**A screen of crystals of space group Cmmm for a chosen shear modulus**

Among 9 crystals of space group Cmmm, we look for one whose shear modulus comes to 80 GPa, with a tolerance of 2 GPa. We compute the shear modulus candidate by candidate, using SevenNet-0 in SevenNet.

Earlier calculations supply the formation energy for all candidates, and I list them here.

| candidate | formation energy (eV/atom) |
|---|---|
| ThWB4 | -0.61 |
| V5Au | -0.02 |
| MgTa2O6 | -2.86 |
| Fe2PdPt | -0.17 |
| Al4NiIr2Ru | -0.86 |
| FeNi9Pt2 | -0.01 |
| NbSnO4 | -2.04 |
| MnFe7Pt8 | -0.18 |
| Nb2CuRu | 0.04 |

Earlier results for crystals of space group Cmmm show that those with a higher formation energy mostly have a lower shear modulus. I use this to guide the choice.

We begin the search with Nb2CuRu. Its shear modulus comes out as 29 GPa. With the result below the target, we turn to a lower formation energy. The candidate NbSnO4 has a formation energy of -2.04 eV/atom and gives 67 GPa. The last two results suggest, by a straight line, a formation energy of about -2.75 eV/atom for the target. Among the candidates left, MgTa2O6 (-2.86 eV/atom) is nearest, and its result is 80 GPa. That is close enough to 80 GPa, and the search ends with this crystal.